In this exercise I search 11 crystals of three elements for a shear modulus of 39 GPa, within 2 GPa, calculating one candidate at a time with SevenNet-l3i5 in SevenNet 0.13.0. From earlier calculations I already know the mean nearest-neighbour distance of every candidate:

| candidate | structure | mean nearest-neighbour distance (Å) |
|---|---|---|
| Al5AsP4 | Imm2 | 2.38 |
| Sn3PbTe4 | Pm-3m | 3.23 |
| ZrSiC2 | R3m | 1.99 |
| Mn3Co2Pt5 | P2/m | 2.63 |
| TiWC | P3m1 | 2.11 |
| LiNi2Si | P6_3/mmc | 2.35 |
| Mg3ZnF8 | Cmmm | 2.02 |
| TiCuSb | P6_3/mmc | 2.70 |
| LiTlAg2 | I4/mmm | 2.99 |
| Mg2Cu3Au | R-3m | 2.66 |
| Y3Sb2As | Immm | 3.00 |

I choose the candidates using a trend from earlier results: among crystals of three elements, the shear modulus is mostly lower where the mean nearest-neighbour distance is larger. My first calculation is for TiWC, which gives 83 GPa. The result is above the target. I therefore choose LiTlAg2, with a larger mean nearest-neighbour distance of 2.99 Å, and get 12 GPa. I draw a straight line through the last two points and read off a mean nearest-neighbour distance of about 2.66 Å. Among those left, Mg2Cu3Au (2.66 Å) is nearest, and I get 29 GPa. The last two results, joined by a straight line, point to a mean nearest-neighbour distance of about 2.47 Å. I pick Al5AsP4, the nearest remaining candidate with 2.38 Å, which gives 40 GPa. With this result I have found the crystal I was looking for.